We determine the pressure for which the volume per atom of AuBiCl4 (Cmmm) comes to 28.49 Å³, within 0.30 Å³, by a sequence of calculations with SevenNet-0+D3(BJ) in SevenNet. At settings other than 0, 1.5, 3 and 6 GPa, no runs could be done.

A first run is made at 0 GPa. It gives 29.09 Å³. The current result is too high, and pressure lowers the volume per atom. This fixes the side on which the next setting is chosen. At 3 GPa the calculation gives 26.83 Å³.

A linear estimate from the last two results places the target near 0.8 GPa. The run is made at 1.5 GPa, the closest available setting, and yields 27.80 Å³. The target of 28.49 Å³ falls between the results for 0 GPa and 1.5 GPa, two adjacent settings, and outside the tolerance of both. The result for 0 GPa, 29.09 Å³, is the closer. Connecting the two results by a straight line gives about 0.7 GPa as the point where the target is reached.